This search looks for the biaxial strain in the (100) plane that gives TiVO4 (Pnc2) a mean nearest-neighbour distance of 1.8592 Å, within 0.0005 Å. All runs use PBEsol in VASP 6.6.1. The choice is limited to -3.6, -2.4, -1.2 and 0 %. Runs at other settings are not possible.

The first run is at -3.6 %. It gives 1.8489 Å. The result is too low. From physics, stretching a crystal usually moves its atoms apart. That points to -1.2 % as the next setting. -1.2 % gives 1.8569 Å.

A straight line through the last two runs reaches the target at about -0.5 %. The nearest available setting is 0 %. It gives 1.8594 Å. This lies within the tolerance. The search ends.